### Finding the pressure that gives ZnO (zinc blende) a target band gap

Which pressure gives ZnO (zinc blende) a band gap of 0.66 eV, within 0.01 eV? We address this with PBEsol calculations in GPAW. Calculations are available only at 0, 3, 6, 9 and 12 GPa.

We begin with 3 GPa, which gives 0.62 eV. This is below the target. We probe a second setting, 0 GPa, to find the trend. The result is 0.59 eV. The last two runs define a straight line. This line meets the target at about 7.0 GPa. We use 6 GPa, the nearest available setting, and obtain 0.64 eV. A linear estimate places the target near 8.4 GPa. The closest available setting is 9 GPa. The run gives 0.66 eV. The search is complete after four runs, as this result lies within the tolerance.